**Adjusting the density of states near the Fermi level of Ca2LaPC (P4mm) by pressure**

The question addressed here is which pressure gives Ca2LaPC (P4mm) a density of states near the Fermi level of 0.103 states/eV per atom, with a tolerance of 0.008 states/eV per atom. The answer is obtained from PBEsol calculations in FLEUR MaX-R8.1. The geometries were taken from an earlier relaxation carried out with r2SCAN. Runs can be carried out at 0, 2, 4 and 6 GPa only.

An initial calculation at 0 GPa yields 0.086 states/eV per atom. At the extreme setting used first, the computed value is too low. The remaining settings lie on a single side, and 4 GPa is taken next. It gives 0.288 states/eV per atom. The target lies between the results at 0 GPa and 4 GPa, so the next run is made at 2 GPa, between the two. It gives 0.106 states/eV per atom. This value agrees with the target of 0.103 states/eV per atom within the tolerance, so no further run is required. The setting at which the value would equal 0.103 states/eV per atom exactly is, by interpolation, about 1.70 GPa.